Finding the strain along [11-20] under uniaxial stress that gives Si3Ge7 (R3m) a chosen mean nearest-neighbour distance

At which strain along [11-20] under uniaxial stress does the mean nearest-neighbour distance of Si3Ge7 (R3m) reach 2.3936 Å, within 0.0008 Å? Calculations with PET-OMAD-S in UPET answer this. Only -3, -2, -1 and 0 % are possible as settings for the runs.

The search starts at 0 %. The result is 2.4095 Å. The current result is too high, and stretching a crystal usually moves its atoms apart. The search therefore continues with −2 %, which gives 2.3995 Å.

By a linear estimate from the last two runs, the target lies at about −3.2 %. The next run uses the nearest setting, −3 %, and gives 2.3939 Å. That lies within the tolerance around the target of 2.3936 Å. The search stops here.